One candidate at a time, r2SCAN calculations in VASP give the electron affinity of 10 films with (010) faces, until one reaches 4.082 eV within 0.050 eV. All structures had been relaxed with PBEsol before these calculations.

Earlier calculations provide the band gaps below for the candidates.

```
candidate        crystal structure                     film  band gap (eV)
AlAgSeS(010)                    Cc                    8.2 Å           2.24
AlGaInAs3(010)                Imm2                    8.2 Å           1.27
Sr2Ca2H7Br(010)                  –  14 Å, Br at the surface           3.59
Al2B2PN3(010)                   Cm                    6.7 Å           1.99
ZnCd3Te4(010)                   Cm                    9.0 Å           2.25
Sn2TeS(010)                     Cm                    6.4 Å           0.21
PdPtSe4(010)                P2_1/c                   11.8 Å           0.25
Ge3Sn(010)                  P2_1/m          8.2 Å, H-capped           1.39
Si2GeSnC2(010)                  Cm                    6.9 Å           0.38
HfTiO4(010)                 P2_1/m                    7.7 Å           4.33
```

In films with (010) faces, earlier results link a larger band gap mostly to a smaller electron affinity. This trend guides which candidate comes next.

Ge3Sn(010) comes first and gives 3.434 eV. The result is too low. Next is Sn2TeS(010), whose band gap is smaller (0.21 eV), giving 4.105 eV. This lies within tolerance, so this crystal is the one sought.